### Adjustment of thickness of a film with (11-20) faces to set the ionisation energy of Zn3HgS4 (P3m1)

The aim was to find the thickness of a film with (11-20) faces at which the ionisation energy of Zn3HgS4 (P3m1) reached 5.8 eV, within 0.1 eV. This was answered with PBEsol calculations in VASP 6.6.1. Runs were possible only at the following settings: 3.9, 5.8, 7.7 and 9.6 Å.

The first run, at 7.7 Å, gave 6.0 eV.

Too high so far. One run alone could not show the direction, and a second was made at 9.6 Å, with 5.8 eV. The result fell within the tolerance, and no further runs were needed.